We want the share of Bi replaced by Sb at which SrHfBi6 (P4/mmm) has a density of 8.0 g/cm³, give or take 0.1 g/cm³, and find it with LDA in SIESTA 5.4.2. Any answer must be taken from the settings that can actually be run, which are 0, 33.3, 66.7, 83.3 and 100 %.

We start at 83.3 %, which gives 8.5 g/cm³. The value is too high, but one run alone does not tell us which way to move. A second run at 100 % gives 8.0 g/cm³. That is close enough to the target of 8.0 g/cm³, and the search stops after two runs.